This section describes a search for the strain along [0001] under uniaxial stress that brings the minimum direct gap of TiSi2C3 (P3m1) to 1.243 eV, within a tolerance of 0.006 eV. All runs used WC in SIESTA 5.4.2. We did not relax the structures again. They had already been relaxed with r2SCAN. Only the settings -3, -2, -1 and 0 % are accessible in these calculations.

The search begins at 0 %, with a result of 1.204 eV.

Because the first run was made at an extreme setting and its value came out too low, the search can move in one direction only. With -2 %, the result is 1.286 eV.

Fitting a straight line to the last two points gives an estimate of about -1.0 %. The next run is at the nearest available setting, -1 %, and gives 1.244 eV.

This is within the tolerance, so the search is complete.